At which strain along [001] under uniaxial stress does the transverse strain of Al4CuRu (P2_1/m) come to -0.8 %, within 0.1 %? Calculations with PBEsol, run in VASP 6.6.1, are used to answer this. The available settings are limited to -3, -1.5, +1.5 and +3 %.

At +1.5 %, the first result is -0.5 %.

So far the result is too high. It is known that a crystal that is stretched in one direction usually shrinks across it. The next setting was therefore +3 %, which gave -0.8 %. The target of -0.8 % is met within the tolerance. The search is complete after two runs.